# On the share of In replaced by Sc at which GaIn3O6 (R3) attains a set density

For GaIn3O6 (R3), the share of In replaced by Sc is varied until the density equals 6.31 g/cm³ within 0.10 g/cm³. All runs use PBEsol in VASP 6.6.1. Runs are restricted to the settings 0, 33.3, 66.7 and 100 %.

The first run is made at 0 %. Result: 7.09 g/cm³. The result from the first run, made at one end of the settings, is too high. The search is thus confined to one side, and 33.3 % follows. The value obtained is 6.25 g/cm³. This result lies within the tolerance, so no further runs are needed. Total: two runs.